Which of the crystals that contain tin has the wanted shortest interatomic distance?

To find which of 10 crystals that contain tin has a shortest interatomic distance of 3.225 Å within 0.020 Å, we run PBEsol calculations in the unnamed code, one candidate at a time. The mean atomic mass is already known for each candidate and is listed below.

| candidate | structure | mean atomic mass (u) |
|---|---|---|
| Nb3Sn | Pm-3n | 99.36 |
| Zn2SnO4 | spinel | 44.78 |
| Sr3SnO | Pm-3m | 79.51 |
| SnS | rock salt | 75.38 |
| CoSn3 | Cmce | 103.77 |
| SnSe2 | rutile | 92.22 |
| SnSb | CsCl type | 120.23 |
| SnSe2 | CdI2 type | 92.22 |
| CaSnS3 | R-3 | 50.99 |
| CaSnS3 | cubic perovskite | 50.99 |

Earlier results for crystals that contain tin show that those with a higher mean atomic mass mostly have a larger shortest interatomic distance, which helps guide the choice here.

The search opens with CaSnS3 (cubic perovskite), and its shortest interatomic distance is 2.473 Å. The value falls short, so we move to CoSn3, with a higher mean atomic mass of 103.77 u, and obtain 2.671 Å. With the result below the target, we try SnSb, whose mean atomic mass of 120.23 u is higher. Its result is 3.237 Å. With 3.237 Å, SnSb reaches the target of 3.225 Å, after three runs.